The maximum zone-centre phonon frequency without LO shift of Sc2AlInN4 (Pmmm) depends on the pressure. Which pressure gives 683.0 cm⁻¹, within 3.0 cm⁻¹? PBEsol calculations in Quantum ESPRESSO are used to find out. Runs are available only at 0, 5, 10, 15 and 20 GPa.

At 5 GPa, the first run gives 668.7 cm⁻¹. That is too low. One run does not show which way to go. A second run is made at 15 GPa. It gives 700.0 cm⁻¹.

A straight line through the last two runs reaches the target at about 9.6 GPa. The nearest setting available is 10 GPa. It gives 685.0 cm⁻¹. This is within the tolerance. The search ends.

All runs are listed below in the order in which they were made.

```
pressure (GPa)  max. phonon at Γ, no LO shift (cm⁻¹)
5                                              668.7
15                                             700.0
10                                             685.0
```